Task: find the strain along [001] under uniaxial stress at which VW2MoS8 (Pmm2) has a density of 6.177 g/cm³ ± 0.008 g/cm³, using PBE+D3(BJ) in VASP 6.6.1. Calculations are limited to the settings -2, -1, 0, +1 and +2 %.

The first run, at -2 %, gives 6.343 g/cm³. The value so far is too high. Since stretching a crystal usually lowers its density, the next setting is 0 %, which gives 6.261 g/cm³. From a straight line through the last two points, the target lies at about +2.0 %. At +2 %, the nearest available setting, the run gives 6.177 g/cm³. That meets the target 6.177 g/cm³ within the tolerance. Search complete after three runs.